The task is to determine the number of layers that brings the band gap of MoSe2 (R3m) to 1.584 eV ± 0.040 eV, by calculations with PBE+D3(BJ) in VASP. Runs can be performed at 1, 2, 3 and 5 layers and at no other settings.

The search begins at 3 layers, which gives 0.916 eV. The result lies below the target. To learn which way to move, a second run is made at 5 layers. It gives 0.744 eV. Since the value moved away from the target, the direction is reversed. At 2 layers the result is 1.095 eV. Since the last change fell short of the target, the search goes further, to 1 layer. It yields 1.557 eV. This meets the tolerance. The search is complete.